Strain along [001] under uniaxial stress and the mean nearest-neighbour distance of Al5AsP4 (I-4)

At which strain along [001] under uniaxial stress does the mean nearest-neighbour distance of Al5AsP4 (I-4) reach 2.384 Å, within 0.001 Å? Calculations with r2SCAN in VASP answer this. The calculations can be done at -2.4, -1.2, 0, +1.2 and +2.4 % only.

The first run, at 0 %, gives 2.378 Å. The current result is too low. Because stretching a crystal usually moves its atoms apart, the search turned to +2.4 %, which gave 2.384 Å. This is close enough to the target of 2.384 Å. The search stops here.